We search for the strain along [100] under uniaxial stress that brings the mean nearest-neighbour distance of La3NbO7 (Cmcm) to 2.1568 Å ± 0.0004 Å, using r2SCAN in VASP 6.6.1. The accessible settings are limited to -2.4, -1.2, 0, +1.2 and +2.4 %.

The first run, at +2.4 %, gives 2.1633 Å.

The value so far is too high. Since stretching a crystal usually moves its atoms apart, the next run uses 0 %, which gives 2.1590 Å.

By a linear estimate, the target lies at about -1.2 %. The next run uses -1.2 %, the nearest available, and gives 2.1570 Å.

That matches the target of 2.1568 Å within the tolerance, and the search stops here.